Target density of Nb (bcc): determination of the share of Nb replaced by W

The share of Nb replaced by W is sought at which Nb (bcc) has a density of 13.4 g/cm³ within 0.5 g/cm³. Each run is a PBE calculation in SIESTA 5.4.2. The accessible settings are limited to 0, 25, 50, 75 and 100 %.

At 75 %, the first result is 16.2 g/cm³. Too high. One run gives no direction, so a second is made at 25 %: 10.9 g/cm³. The last two runs, joined by a straight line, reach the target at about 49 %. The run at 50 %, the nearest setting, yields 13.5 g/cm³. This meets the target within the tolerance, and no further runs are needed.